Picking one of the crystals that contain nitrogen by its density of states near the Fermi level

The task is to find which of 11 crystals that contain nitrogen has a density of states near the Fermi level of 0.601 states/eV per atom, within 0.010 states/eV per atom. The density of states near the Fermi level is calculated one candidate at a time with vdW-DF in SIESTA 5.4.2.

Earlier calculations give the mean nearest-neighbour distance for every candidate, listed here:

```
candidate  structure  mean nearest-neighbour distance (Å)
ZrHf4N5       I4/mmm                                2.286
ZrN        rock salt                                2.323
NbWCN            R3m                                2.182
Ti2VN3        I4/mmm                                2.092
Nb4CN3          Cmmm                                2.211
HfN        rock salt                                2.297
WN          wurtzite                                2.021
Hf4NbN5       I4/mmm                                2.256
TiNbCN           R3m                                2.188
TaN          WC type                                2.256
HfTiN2        P4/mmm                                2.233
```

Among crystals that contain nitrogen, a larger mean nearest-neighbour distance has mostly gone with a lower density of states near the Fermi level in earlier results. I used that to guide the choice. The search begins with TiNbCN. Its density of states near the Fermi level is 0.379 states/eV per atom. The result is below the target. I therefore moved to a crystal with a smaller mean nearest-neighbour distance, namely Ti2VN3 (2.092 Å), which gives 0.599 states/eV per atom. That is close enough to 0.601 states/eV per atom, so the search stops with this crystal.